# Finding the thickness of a film with (100) faces at which NbAs2 (C2/m) reaches a given surface energy

The problem is to find the thickness of a film with (100) faces at which the surface energy of NbAs2 (C2/m) reaches 1.421 J/m², within 0.004 J/m². Calculations with PBE in CP2K are used to answer it. The admissible settings for a run are 4.1, 8.2, 12.3 and 16.4 Å. No other values can be treated.

The calculation at 12.3 Å, our starting point, gives 1.412 J/m². The result lies below the target. To learn in which direction to move, we make a second run at 16.4 Å and obtain 1.421 J/m². This agrees with the target within the tolerance, and the search concludes.